The question is at which strain along [110] under uniaxial stress the minimum direct gap of HfO2 (rutile) reaches 4.045 eV, to within 0.006 eV. Calculations with Quantum ESPRESSO 7.5 at the revPBE level are used to answer it. The geometries used here are those obtained from an earlier relaxation with PBEsol. Calculations are, however, available only at 0, +1, +2 and +3 %, so the answer must be drawn from these settings alone.

The first run, at +2 %, gives 4.081 eV. The value exceeds the target. Since one run alone does not reveal the direction of change, a further calculation is performed at 0 %, yielding 4.163 eV. Taking the last two results to lie on a straight line gives an estimate of about +2.9 %, and the run is made at the nearest available setting, +3 %. It gives 4.042 eV. This falls within the tolerance, and the search concludes after three runs.

A complete record of the runs, in the order made, is given in the table below.

```
strain (%),minimum direct gap (eV)
2,4.081
0,4.163
3,4.042
```